Finding the thickness of a film with (101) faces that gives SrAlGaSe4 (P4/nbm) a wanted band gap

The task: find the thickness of a film with (101) faces at which SrAlGaSe4 (P4/nbm) has a band gap of 1.82 eV, to within 0.02 eV. Each run is a PBEsol calculation in VASP 6.6.1. The choice is limited to 4.8, 7.2, 9.6 and 12 Å, the only settings at which runs can be made.

At 4.8 Å, the first result is 2.29 eV. The first result, taken at an end of the range, was too high. That leaves settings on one side only, so we go on with 7.2 Å, which yields 1.94 eV. The step helped but was too short. Continuing to 12 Å gives 1.83 eV. This meets the target within the tolerance, and the search ends.